### Locating a crystal with a chosen electron affinity among films with (110) faces

The question here is which of 9 films with (110) faces has an electron affinity of 6.174 eV to within 0.100 eV. We calculate the electron affinity candidate by candidate with PBE, using GPAW 26.7.0. For reference, the table below lists the mean nearest-neighbour distance of each candidate, taken from earlier calculations.

| candidate | crystal structure | film | mean nearest-neighbour distance (Å) |
|---|---|---|---|
| CaCl2(110) | fluorite | 9.4 Å | 2.7628 |
| BP(110) | zinc blende | 7.9 Å | 1.9306 |
| SnSiO4(110) | I4_1/amd | 7.0 Å | 1.7475 |
| TiSnS4(110) | Imma | 5.1 Å | 2.3665 |
| LiCl(110) | rock salt | 9.1 Å | 2.4564 |
| AlAs(110) | zinc blende | 14.2 Å | 2.4676 |
| AlP(110) | zinc blende | 17.5 Å | 2.3679 |
| Lu3Zn2AuSn3(110) | – | 7 Å, Zn at the surface | 2.8390 |
| ZnCl2(110) | I-42d | 6.2 Å | 2.2040 |

We are guided by earlier results for films with (110) faces, in which a larger mean nearest-neighbour distance mostly came with a smaller electron affinity. First in line is LiCl(110). Its electron affinity is 1.643 eV. To bring the result up, we pick a crystal with a smaller mean nearest-neighbour distance, namely SnSiO4(110) (1.7475 Å), and obtain 6.118 eV. The result falls within the tolerance, so this is the crystal the search was after.